## Looking among crystals of three elements for one with the wanted mean nearest-neighbour distance

Which of these 13 crystals of three elements has a mean nearest-neighbour distance of 2.060 Å, within 0.030 Å? To find out, I calculate the mean nearest-neighbour distance for one candidate at a time with MACE-MPA-0 in MACE 0.3.16. We already know the mean atomic mass of all the candidates. They are listed here:

| candidate | mean atomic mass (u) |
|---|---|
| FeCo2Ni3 (C2/m) | 58 |
| In3As2P (C222) | 88 |
| Co4GeSn (P-6m2) | 71 |
| TiPtGe (half-Heusler) | 105 |
| Pb2SeS (P3m1) | 131 |
| Al4Co3Ni4 (P3m1) | 47 |
| Zn3CdS4 (Amm2) | 55 |
| CaBeO2 (I-42d) | 20 |
| Ta4Co7Ge6 (Im-3m) | 92 |
| ZrWSi2 (Pmc2_1) | 83 |
| In4Cu7Au (P2/m) | 92 |
| MgCdO2 (P-4m2) | 42 |
| WSiC2 (P-4m2) | 59 |

Earlier results for crystals of three elements show that those with a higher mean atomic mass mostly have a larger mean nearest-neighbour distance, so I used that to guide the choice.

First came In4Cu7Au. Its mean nearest-neighbour distance came out at 2.684 Å.

The result lies above the target. The next candidate was CaBeO2, with a lower mean atomic mass of 20 u, and it gave 1.842 Å.

Drawing a straight line through the last two results, the target should lie near a mean atomic mass of 39 u. The closest remaining candidate is MgCdO2 (42 u), which gave 2.062 Å.

With 2.062 Å, MgCdO2 meets the target of 2.060 Å. In all, this took three runs.